Here we search 16 films with (11-20) faces for an electron affinity of 3.0 eV, allowing 0.1 eV. The calculations use HSE06 in VASP 6.6.1 and treat one candidate at a time. We take the crystal structures as relaxed earlier with r2SCAN.

From earlier calculations, the band gap of each candidate is already known. The values are listed below.

| candidate | crystal structure | film | band gap (eV) |
|---|---|---|---|
| ScTlS2(11-20) | P6_3/mmc | 9.3 Å | 2.142 |
| Al2SbAs(11-20) | P3m1 | 10.4 Å | 1.711 |
| ZnCd4Te4Se(11-20) | R3m | 6.7 Å | 2.278 |
| AlGa3InP5(11-20) | R3m | 5.9 Å | 1.192 |
| CdPb4Te4S(11-20) | R3m | 6.6 Å | 0.766 |
| Al4GaSb2As3(11-20) | R3m | 6.2 Å | 0.780 |
| Al3GaBiAs3(11-20) | R3m | 4.1 Å | 2.298 |
| In3P2N(11-20) | P3m1 | 3.9 Å | 2.548 |
| ZnHgTeSe(11-20) | P3m1 | 4.3 Å | 2.882 |
| CdHgTeS(11-20) | P3m1 | 8.7 Å | 1.883 |
| MgO(11-20) | wurtzite | 5.0 Å | 4.196 |
| ScGaN2(11-20) | P3m1 | 6.7 Å | 2.985 |
| ZnHgSeS(11-20) | R3m | 4.0 Å | 2.750 |
| SrAlSnH(11-20) | P3m1 | 8.9 Å | 0.787 |
| HgCdTe2(11-20) | R3m | 7.0 Å | 1.711 |
| CdHgSeS(11-20) | P3m1 | 8.5 Å | 2.069 |

The choice is guided by what earlier results show for films with (11-20) faces. Within this group, a larger band gap mostly comes with a smaller electron affinity. We start the search with Al4GaSb2As3(11-20) and obtain 4.8 eV. We are above the target, and a crystal with a larger band gap comes next: ScGaN2(11-20), at 2.985 eV. Its result is 2.1 eV. A linear estimate gives a band gap of about 2.250 eV. Among the remaining candidates, ZnCd4Te4Se(11-20) comes closest at 2.278 eV. It gives 3.6 eV. The last two results give a linear estimate. The target should lie at a band gap of about 2.561 eV. Among those left, In3P2N(11-20) is closest at 2.548 eV. It yields 3.5 eV. Since the value is too high, the next candidate should have a larger band gap. We take ZnHgTeSe(11-20), with 2.882 eV, which gives 3.2 eV. At this point the search has found no crystal that fits. The wanted band gap should lie between 2.882 eV and 2.985 eV, as the results and the guiding rule indicate, and no candidate left to try lies in that range. Across five runs, the closest value was 3.2 eV, for ZnHgTeSe(11-20).